There are 12 crystals of space group Pmm2 to choose from. The target is a formation energy of −1.467 eV/atom, with a tolerance of 0.020 eV/atom. The candidates are calculated one after another with PBEsol in VASP 6.6.1.

The mean atomic mass is already known for every candidate. It is listed in the table below.

```
candidate     mean atomic mass (u)
ZrTi2VSi2Ge2                 54.92
FeAg3                        94.86
Al8Co3Ni2Cu3                 43.79
Al2In4Sb3As3                 91.94
Fe3Co2Ni7                    58.02
TiVN2                        31.71
Al2CuAg                      56.34
La4Mn3FeSi4                  74.05
CoCu2Pt2Rh                  113.18
TiGa3In2Sb6                 101.44
LuZrHf2                     155.79
Rh5Re3                      134.15
```

Among crystals of space group Pmm2, a higher mean atomic mass mostly goes with a higher formation energy. This is known from earlier results. It helps us choose the next candidate.

The first candidate is LuZrHf2. Its formation energy comes out as 0.031 eV/atom. Since the value is too high, the search moves to a lower mean atomic mass. The next candidate is TiVN2, with 31.71 u. It gives −1.466 eV/atom. The result lies within the tolerance. This crystal is the answer, found after two runs.